A search among crystals of three elements for a given density

We searched among 8 crystals of three elements for one with a density of 3.4 g/cm³, within 0.2 g/cm³, calculating the density with rVV10 in Quantum ESPRESSO for one candidate at a time. For all candidates, the mean atomic mass is available in advance and is summarized below.

| candidate | mean atomic mass (u) |
|---|---|
| Bi2TeSe2 (Cm) | 140.70 |
| LiGaSi (half-Heusler) | 34.92 |
| Mo3SnTe8 (Pmm2) | 118.95 |
| Ti2TaW3 (P3m1) | 138.03 |
| Ge2SeS3 (P3m1) | 53.40 |
| Ge3SnI8 (R-3m) | 112.65 |
| ScCuS2 (I-42d) | 43.16 |
| CaZnCl4 (P2/m) | 41.21 |

Since earlier results for crystals of three elements show that a higher density is mostly found where the mean atomic mass is higher, the search was directed accordingly.

1. The initial calculation, for Ti2TaW3, gives 13.7 g/cm³.
2. As the value lies above the target, the search continued with LiGaSi, which has a lower mean atomic mass of 34.92 u and gives 3.3 g/cm³.

Its value matches the target of 3.4 g/cm³ within the tolerance, so this is the crystal that was sought.